**Finding the biaxial strain in the (001) plane that gives Ga4As3P (Cm) a chosen mean nearest-neighbour distance**

At what biaxial strain in the (001) plane does the mean nearest-neighbour distance of Ga4As3P (Cm) come to 2.3691 Å, within 0.0020 Å? Calculations with LDA in CP2K 2026.2 answer this. The available settings are limited to -3, -2, -1 and 0 %.

The first run, at 0 %, gives 2.3890 Å. Our current value is too high, and stretching a crystal usually moves its atoms apart. The search therefore moves to −1 %, which gives 2.3793 Å. A linear estimate from the last two runs points to about −2.1 %. The nearest setting we can use is −2 %, and it gives 2.3680 Å. That meets the target: at −2 % the value is 2.3680 Å, close enough to 2.3691 Å, after three runs in total.

For reference, here are all of these runs again, in the order they were carried out.

| strain (%) | mean nearest-neighbour distance (Å) |
|---|---|
| 0 | 2.3890 |
| −1 | 2.3793 |
| −2 | 2.3680 |